The share of Se replaced by S needed for a given lattice parameter a of MoSe2 (single layer)

For MoSe2 (single layer), the question is which share of Se replaced by S gives a lattice parameter a of 3.336 Å, with a tolerance of 0.007 Å. The runs use PET-MAD-S 1.6 in UPET. Calculations are available only at 0, 16.7, 66.7, 83.3 and 100 %.

A first run at 83.3 % yields 3.215 Å. Too low so far. A second run at 100 % is needed to see which way to go, and it gives 3.194 Å. Going the other way, the next run is at 16.7 %, which gives 3.308 Å. Going further in the same direction, the next run is at 0 %, which gives 3.334 Å. The result is within the tolerance, and with that the search is complete after four runs.